## Matching a target electron affinity within films with (100) faces

We screen 10 films with (100) faces for an electron affinity of 2.92 eV, allowing 0.10 eV, with sequential PBE calculations in VASP. A preceding relaxation with PBEsol provides the crystal structures used here.

The table below gives the band gap of every candidate from earlier calculations.

| candidate | crystal structure | film | band gap (eV) |
|---|---|---|---|
| HfGeO4(100) | Cmmm | 13.0 Å | 1.19 |
| AlBN2(100) | Pmn2_1 | 4.2 Å | 2.23 |
| SrHfO3(100) | I4/mcm | 11.4 Å | 3.95 |
| Hf2Ti2TeO7(100) | – | 12 Å, Te at the surface | 0.49 |
| Mg3H2Cl4(100) | I4/mmm | 14.6 Å | 4.03 |
| AlGa4As3P2(100) | I-4m2 | 5.9 Å | 0.22 |
| Zr2SO3(100) | – | 10 Å, S at the surface | 1.42 |
| Al6SbAs2P3(100) | C2 | 18.0 Å | 0.79 |
| SiGeO4(100) | Pmn2_1 | 7.0 Å | 1.08 |
| InHO2(100) | Pmn2_1 | 8.2 Å | 1.61 |

The choice of candidates follows a trend seen in earlier results for films with (100) faces. In these, a larger band gap usually comes with a smaller electron affinity. SrHfO3(100) comes first, with a calculated electron affinity of 2.07 eV. A smaller band gap should raise the result, so we calculate AlBN2(100), with 2.23 eV, and find 2.98 eV. This makes it the crystal sought, and the search stops here.